We want the strain along [100] under uniaxial stress at which the minimum direct gap of GeSnSe2 (Pmn2_1) comes to 0.84 eV, give or take 0.01 eV, and we are finding it with LDA in GPAW. For the geometry, we relied on structures relaxed earlier with r2SCAN+rVV10. Only -0.5, 0, +0.5 and +1 % are open to us as settings for the runs.

First up is the run at 0 %, which gives 0.91 eV. That is too high, and one run doesn't tell us which way to go, so we tried +0.5 % next. It gives 0.89 eV. Since the last step was in the right direction but too short, we pushed on to +1 %, which gives 0.84 eV. We are now within the tolerance of the target, so no further runs are needed. In total the search took three runs.

Here are all the runs so far, in the order they were made.

| strain (%) | minimum direct gap (eV) |
|---|---|
| 0 | 0.91 |
| 0.5 | 0.89 |
| 1 | 0.84 |